Our target is a density of states near the Fermi level of 0.23 states/eV per atom, within 0.02 states/eV per atom, among 9 crystals that contain lanthanum. Candidates are calculated one at a time with PBE in Quantum ESPRESSO 7.5. We start from the volume per atom values of the candidates, which earlier calculations have already provided.

```
candidate,volume per atom (Å³)
LaAl4 (I4/mmm),21.296
LaPd5 (P6/mmm),18.877
LaInPd (P-62m),24.511
La3In (Cu3Au type),32.795
LaFeS3 (cubic perovskite),19.320
LaMnO3 (cubic perovskite),11.887
LaRhGe3 (I4mm),20.210
La2VMnO6 (P4/mmm),11.906
KLaNb2O6 (P4/mmm),13.342
```

For crystals that contain lanthanum, earlier results indicate that the density of states near the Fermi level is mostly higher where the volume per atom is larger. We rely on this when choosing candidates.

The search starts with La3In, which gives 1.48 states/eV per atom. Being above the target, this calls for a candidate with a smaller volume per atom. LaMnO3, at 11.887 Å³, gives 0.23 states/eV per atom. This is close enough to 0.23 states/eV per atom to satisfy the tolerance, and we take this crystal as the result.